Among 8 elemental crystals, the aim was to find one with a Debye temperature of 112 K, within 20 K. Each candidate was calculated separately with r2SCAN+rVV10 in VASP.

Before the search, the mean nearest-neighbour distance of each candidate was collected from earlier calculations:

```
candidate  structure  mean nearest-neighbour distance (Å)
Ir               fcc                               2.7195
Cu               fcc                               2.5228
Ta               bcc                               2.8597
Te              Pmma                               3.0839
Si           diamond                               2.3518
C            diamond                               1.5416
Au               fcc                               2.9062
Pt               fcc                               2.7816
```

Since earlier results for elemental crystals mostly paired a larger mean nearest-neighbour distance with a lower Debye temperature, this was used to decide which candidate to try.

The first candidate was Pt, with a calculated Debye temperature of 222 K. The value was too high. The next candidate therefore had a larger mean nearest-neighbour distance: Ta, with 2.8597 Å, which gave 260 K. Against the rule of thumb, Ta took the result further from the target. The mean nearest-neighbour distance was clearly not the only thing that counted, and the search went on. Since the result was above the target, I moved to a larger mean nearest-neighbour distance and took Au (2.9062 Å). This gave 138 K. To bring the value down, a candidate with a larger mean nearest-neighbour distance was needed. The choice was Te, at 3.0839 Å, and its result was 116 K. This was the crystal that was being looked for, so the search ended.